In this example we search among 11 crystals of space group I-43d. The goal is a formation energy of -0.734 eV/atom, within 0.040 eV/atom. We run PBE calculations in VASP 6.6.1, one candidate after another.

We already know the volume per atom for every candidate from earlier calculations. Here they are.

| candidate | volume per atom (Å³) |
|---|---|
| Tb3Ni3Ge4 | 18.72 |
| Si3N4 | 9.75 |
| Si3Sb4 | 27.39 |
| Si3As4 | 21.70 |
| Y3Ni3Sb4 | 21.35 |
| Tm3Co3Bi4 | 22.53 |
| Hf3Ni3Sb4 | 18.73 |
| Si3P4 | 18.85 |
| Dy3Co3As4 | 18.39 |
| Tb3Ni3Bi4 | 22.93 |
| Sn3As4 | 28.57 |

Here is a useful pattern from earlier results. Among crystals of space group I-43d, the formation energy is mostly higher when the volume per atom is larger. This guides the search.

The search starts at Hf3Ni3Sb4. There the formation energy is -0.565 eV/atom. The result is above what we want. We turn to Dy3Co3As4, which has a smaller volume per atom of 18.39 Å³. Its calculation gives -0.746 eV/atom. That is a match. The crystal meets the target of -0.734 eV/atom, and the search ends after two runs.